Task: find the pressure at which the mean nearest-neighbour distance of BN (zinc blende) reaches 1.565 Å, within 0.001 Å. Calculations with PBE in Quantum ESPRESSO 7.5 answer this. The available settings are 0, 1.5, 3 and 6 GPa, and nothing in between can be run.

The first run, at 6 GPa, gives 1.561 Å. Because pressure usually brings the atoms closer together, a value that is too low calls for a move toward 1.5 GPa. There the result is 1.567 Å. Drawing a straight line through the last two results puts the target at about 3.0 GPa. The run at 3 GPa, the nearest setting, gives 1.565 Å. This lies within the tolerance. Done in three runs.